The task is to find the biaxial strain in the (0001) plane that brings the in-plane stress of ScInN2 (P3m1) to 1.275 GPa, within 0.300 GPa. Each run is a calculation with PBEsol in VASP. Only the settings -1.5, -0.75, +0.75 and +1.5 % can be computed. Values between them are not available.

At -1.5 %, the starting point, the value is -3.353 GPa. The current value is too low. We recall that more stretching needs more tensile stress. This points to +0.75 % as the next setting, and the calculation gives 1.457 GPa.

The result is close enough to 1.275 GPa. The search is complete after two runs. If we interpolate between the runs, exactly 1.275 GPa corresponds to about +0.665 %.